Using SIESTA with optB88-vdW, several runs were made to find the biaxial strain in the (0001) plane at which Zn3SeS2 (P3m1) has a minimum direct gap of 1.267 eV, allowing a difference of 0.006 eV. It should be kept in mind that runs are possible only at 0, +1.5, +3 and +4.5 %.

The first run, at 0 %, gives 1.378 eV. Since the first result was too high and it came from the setting at the very end of the range, the search had to move in the only direction left. This led to +1.5 %, which gave 1.349 eV.

A linear estimate from the last two runs gives about +5.7 %. The next run is therefore made at +4.5 %, the nearest available setting, and gives 1.265 eV. This result is close enough to the target of 1.267 eV, and the search stops after three runs.

To make the steps easier to follow, every run described above is listed in the table below in the order it was made.

```
strain (%)  minimum direct gap (eV)
0                             1.378
1.5                           1.349
4.5                           1.265
```